We want to know at which pressure the volume per atom of Co4NiSi10 (Immm) reaches 12.15 Å³, within 0.02 Å³. We answer this with LDA calculations in CP2K. Runs are available at 0, 2, 4 and 8 GPa and at no other settings.

Starting at 0 GPa, we get a result of 12.26 Å³.

The value obtained so far is too high. Since pressure lowers the volume per atom, the next run uses 2 GPa, which gives 12.14 Å³.

The result is close enough to the target of 12.15 Å³, and no further runs are needed.

Interpolation between the runs puts the setting for 12.15 Å³ itself at about 1.83 GPa.